The question for SnSe (rock salt) is at which biaxial strain in the (001) plane its in-plane stress reaches -3.69 GPa, within 0.30 GPa. We answer it with PBEsol calculations in Quantum ESPRESSO 7.5. Runs exist for -2, -1, +1 and +2 % and for no other settings, so the question has to be answered on this grid.

The first run, at +2 %, gives 2.76 GPa. Our current result is too high. We know from physics that more stretching needs more tensile stress. This points to -1 % as the next setting, and the calculation gives -1.69 GPa.

A linear estimate based on the last two runs places the target at roughly -2.3 %. At -2 %, the closest setting we can use, the result is -3.60 GPa. With this value inside the tolerance, the search is complete after three runs.